The volume per atom of NbMo2N3 (P-6) as a function of strain along [0001] under uniaxial stress, with a search for a target value

Using PBEsol in VASP 6.6.1, I searched for the strain along [0001] under uniaxial stress that gives NbMo2N3 (P-6) a volume per atom of 10.88 Å³, within 0.01 Å³. Only the settings -1.5, -0.75, 0, +0.75 and +1.5 % can be calculated here.

The run at 0 % comes first and gives 10.82 Å³.

So far the result is too low, and stretching a crystal usually gives it more volume. I therefore tried +0.75 % next and got 10.85 Å³.

The last two runs, joined by a straight line, point to about +1.50 %. I take +1.5 % as the nearest setting and obtain 10.89 Å³.

This is within the tolerance, so I stopped after three runs.